### Finding the pressure that gives TaNb3VN5 (R3m) a chosen mean nearest-neighbour distance

Let us ask at what pressure the mean nearest-neighbour distance of TaNb3VN5 (R3m) equals 2.132 Å, allowing a tolerance of 0.001 Å. The answer comes from calculations with PET-MAD-S 1.6, made in UPET 0.3.1. For this question the available settings are 0, 2, 4, 6 and 8 GPa, and the answer must be drawn from among them.

We begin at 0 GPa and obtain 2.152 Å. The value so far is too high. Since pressure usually brings the atoms closer together, the next setting lies on the side that corrects this, and it is 4 GPa. It gives 2.142 Å. A straight line through the last two points meets the target at about 8.0 GPa. The nearest available setting, 8 GPa, yields 2.133 Å. That is within the tolerance, and the search stops here.